### Selection of a crystal by minimum direct gap from crystals of space group Imm2

This search looked for a crystal among 10 crystals of space group Imm2 whose minimum direct gap came to 0.932 eV within 0.050 eV, calculating each candidate in turn with rev-vdW-DF2 in VASP 6.6.1. Before the search, the mean nearest-neighbour distance of each candidate was known from earlier calculations. The values were these.

```
candidate   mean nearest-neighbour distance (Å)
W3MoS8                                   2.4136
AlB3AsN3                                 1.5644
WMo3Se8                                  2.5405
Al3B5N8                                  1.5234
Ge3SnSe2S2                               2.6134
Ga2SeS                                   2.3870
W3MoTe8                                  2.7347
Ge4SeS3                                  2.4225
Mo2Te3S                                  2.6245
WMo3Te8                                  2.7320
```

In earlier results for crystals of space group Imm2, those with a larger mean nearest-neighbour distance had mostly shown a smaller minimum direct gap. The candidates were selected on this basis.

1. Calculation began with WMo3Se8, whose minimum direct gap came out at 1.173 eV.
2. The value lay above the target. WMo3Te8, with a larger mean nearest-neighbour distance of 2.7320 Å, was calculated next and gave 0.926 eV.

This crystal was the one sought, and no further candidates were examined.